One of 13 crystals that contain lanthanum is to be identified whose formation energy comes to −0.7277 eV/atom, within 0.1000 eV/atom. The candidates are calculated in turn with PBEsol in the unnamed plane-wave code.

The following table lists the candidates together with their mean nearest-neighbour distance, taken from earlier calculations.

```
candidate            mean nearest-neighbour distance (Å)
ThLaW2B8 (Amm2)                                   2.0512
LaIr3Pb2 (P6/mmm)                                 2.8226
LaLuIn2O6 (R32)                                   2.1483
La2TiFeO6 (P4/mmm)                                2.0563
LaOF (P4/nmm)                                     2.4506
LaCe7 (Fm-3m)                                     3.2701
LaCu5 (P6/mmm)                                    2.5749
LaY2GaO6 (P3m1)                                   2.2087
LaPdPt4 (Cmmm)                                    2.7476
LaFeBiO (P4/nmm)                                  2.5172
LaSc2RuO6 (R3)                                    2.0606
La3Ag2Au2Sn4 (Imm2)                               2.9009
KLaRu2O6 (Amm2)                                   2.0747
```

In earlier results for crystals that contain lanthanum, the mean nearest-neighbour distance and the formation energy mostly rise together, a larger mean nearest-neighbour distance corresponding to a higher formation energy. This trend directs the search.

1. LaCe7 is calculated first and gives 0.0433 eV/atom.
2. The value lies above the target. Choosing a smaller mean nearest-neighbour distance, the next candidate is La3Ag2Au2Sn4 at 2.9009 Å, giving −0.7124 eV/atom.

The crystal sought has thereby been found, after two runs in total.